For MgSe (rock salt), we want the strain along [110] under uniaxial stress that gives a volume per atom of 20.38 Å³ within 0.03 Å³. Calculations with PBEsol in Quantum ESPRESSO settle this. The set of possible settings is limited to -1.5, 0, +1.5 and +3 %.

Our first run is at 0 %. It yields 20.23 Å³. So far the result is too low, and stretching a crystal usually gives it more volume. That points to +3 % as the next setting. It gives 20.56 Å³. A straight line through the two latest results hits the target at about +1.4 %. The closest setting is +1.5 %, with a result of 20.40 Å³. That is within the tolerance, which ends the search after three runs.